Target band gap of Mg2SiGeN4 (P2_1): scan over biaxial strain in the (010) plane

Calculations with PBE+D3 in SIESTA were run for Mg2SiGeN4 (P2_1) to find the biaxial strain in the (010) plane giving a band gap of 3.657 eV, within 0.020 eV. The calculations started from crystal structures that had been relaxed with PBEsol. The available settings were -1, -0.5, 0, +0.5 and +1 %, and no runs were made at other values.

The first run, at +0.5 %, gave 3.440 eV. The value was below the target. Since a single run gave no direction, we tried -0.5 % next, which gave 3.595 eV. From the last two runs, a linear estimate placed the target near -0.90 %. We used the closest available setting, -1 %, and obtained 3.669 eV. This met the requirement, and no further runs were made.